Share of Se replaced by Te needed for a chosen mean nearest-neighbour distance in GaSe (R3m)

This search finds the share of Se replaced by Te for which the mean nearest-neighbour distance of GaSe (R3m) equals 2.523 Å within 0.005 Å. Calculations: rVV10, the unnamed code. Calculations exist for 0, 25, 50, 75 and 100 % and for no other settings.

The first run, at 0 %, gives 2.496 Å. The first run used an end setting and gave a value that was too low. Only settings on one side remain. The next is 50 %, which gives 2.543 Å. A straight line through the last two runs reaches the target near 29 %. The closest available setting is 25 %, which gives 2.520 Å. The result meets the tolerance. We stop here.